For GaAlAs2 (P-4m2), we need the thickness of a film with (100) faces at which its electron affinity comes to 4.31 eV within 0.02 eV. We find it with PBE runs in VASP. Runs can only be done at 6.1, 10.2, 14.3 and 18.3 Å.

At 6.1 Å, the first result is 4.85 eV. Since the opening run used a limiting setting and its value was too high, only one side is left to try. Running 14.3 Å next gives 4.24 eV.

The target lies between the results at 6.1 Å and 14.3 Å, so the next run is at 10.2 Å. It gives 4.30 eV. This lies within the tolerance of the target, so the search ends after three runs.